### On the biaxial strain in the (0001) plane required for a given in-plane stress of WMoSeS3 (P3m1)

The task is to find the biaxial strain in the (0001) plane at which the in-plane stress of WMoSeS3 (P3m1) reaches 3.3 GPa, within 0.4 GPa. This is answered by calculations with rev-vdW-DF2 in CP2K. Calculations can be carried out only at the following settings: -1.6, -0.8, +0.8 and +1.6 %.

The first run, at -0.8 %, gives -2.2 GPa. The result so far is too low, and since more stretching needs more tensile stress, the setting +1.6 % is the appropriate next step. It gives 4.1 GPa. The runs at -0.8 % and +1.6 % lie on either side of the target. The next run, at +0.8 %, gives 2.1 GPa. Since +0.8 % and +1.6 % are adjacent settings whose results enclose the target of 3.3 GPa, and neither lies within the tolerance, no suitable setting exists. The best available is +1.6 %, giving 4.1 GPa. A linear estimate between the two results puts the target at about +1.28 %.